### Tuning the effective hole mass of SiS2 (I-42d) by pressure

Which pressure gives SiS2 (I-42d) an effective hole mass of 0.948 mₑ within 0.006 mₑ? Calculations with HSE06 in VASP 6.6.1 answer this. Only 0, 1.5, 3 and 6 GPa can be used as settings for the runs.

The first run, at 0 GPa, gives 1.136 mₑ. Too high a value from the first run, made at the outermost setting, leaves one side to search. Running 1.5 GPa next yields 1.028 mₑ. By a linear estimate, the target lies at about 2.6 GPa. The next run uses 3 GPa, the nearest available, and gives 0.964 mₑ. The change was in the right direction but too small, so the next run is at 6 GPa. It gives 0.950 mₑ. The tolerance is met, and the search concludes.